**CoSi2 (fluorite): finding the pressure that gives the wanted volume per atom**

We want the volume per atom of CoSi2 (fluorite) to be 12.615 Å³, give or take 0.040 Å³. The setting we change is the pressure. Each run is a PBE calculation in the unnamed code. Only a fixed set of settings can be run: 0, 3, 6 and 12 GPa.

The first try is at 0 GPa, and it gives 12.831 Å³. With the value too high, we look to what we know: pressure lowers the volume per atom. This points to 6 GPa, which gives 12.437 Å³.

A straight line through the last two runs reaches the target at about 3.3 GPa. The nearest available setting is 3 GPa. It gives 12.625 Å³. The search ends here, after three runs, since this result meets the target within the tolerance.

Here are all the runs from above, in the order in which they were done.

```
pressure (GPa)  volume per atom (Å³)
0                             12.831
6                             12.437
3                             12.625
```